Calculations with PBEsol in the unnamed plane-wave code are used to determine the biaxial strain in the (0001) plane at which AlBN2 (P3m1) has a band gap of 3.120 eV, within 0.060 eV. Calculations are available only at -3, -1.5, 0, +1.5 and +3 %, so the question can be answered only for these settings.

At 0 %, the initial calculation yields 3.462 eV. With the result above the target and no direction yet known, a second run at +3 % is needed. It gives 3.819 eV. The last two runs, joined by a straight line, point to roughly −2.9 %. Since −3 % is the nearest setting available, it is calculated next and gives 2.671 eV. As the target lies between the results for −3 % and 0 %, the next setting chosen is −1.5 %, with a result of 3.120 eV. This lies within the tolerance, and the search ends.